This section looks for a surface energy of 1.571 J/m², within 0.050 J/m², among 16 films with (100) faces that contain nickel. We compute the surface energy of each candidate separately, with MEAM in LAMMPS 22 Jul 2025.

The table below gives the mean nearest-neighbour distance of every candidate. These values come from earlier calculations.

| candidate | crystal structure | film | mean nearest-neighbour distance (Å) |
|---|---|---|---|
| CoNi2(100) | C2/m | 18.0 Å | 2.476 |
| Ni3Cu4(100) | C2/m | 12.3 Å | 2.478 |
| Al3CoNi2(100) | Cmmm | 6.1 Å | 2.428 |
| FeCoNi(100) | I4mm | 6.2 Å | 2.406 |
| AlCo2Ni(100) | I4/mmm | 7.1 Å | 2.461 |
| NiPd(100) | C2/m | 4.3 Å | 2.530 |
| Ni2Pt(100) | Immm | 5.3 Å | 2.468 |
| TiAl2Ni(100) | I4/mmm | 4.3 Å | 2.634 |
| Ni4Pt3(100) | C2/m | 10.7 Å | 2.536 |
| Al5Ni(100) | C2/m | 6.7 Å | 2.655 |
| CoNi4(100) | C2/m | 7.1 Å | 2.455 |
| Ni4Pd(100) | C2/m | 10.8 Å | 2.482 |
| Al2CoNi(100) | Pmma | 8.1 Å | 2.447 |
| Fe2CoNi(100) | Imm2 | 6.2 Å | 2.436 |
| MnFeNi2(100) | I-4m2 | 7.0 Å | 2.479 |
| Ni5Pd2(100) | C2/m | 12.0 Å | 2.524 |

Earlier results for films with (100) faces that contain nickel show that those with a larger mean nearest-neighbour distance mostly have a lower surface energy. This guides the choice of candidate.

1. For Al3CoNi2(100), the first candidate, the surface energy is 1.645 J/m².
2. This is too high. So a crystal with a larger mean nearest-neighbour distance is next: Al2CoNi(100), with a mean nearest-neighbour distance of 2.447 Å. It gives 1.581 J/m².

This crystal meets the target of 1.571 J/m². No more candidates need testing.